To locate the biaxial strain in the (0001) plane giving a volume per atom of 26.79 Å³ (within 0.03 Å³) for GaInSbP (R3m), a series of PBEsol calculations was run in VASP. The grid of settings comprised -1.5, -1, -0.5 and 0 % only.

Starting at 0 %, we obtained 26.99 Å³.

The value obtained so far was too high. Since stretching a crystal usually gives it more volume, the next run used −0.5 %, which gave 26.79 Å³.

This agreed with the target of 26.79 Å³ within the tolerance, and no more runs were needed after two runs.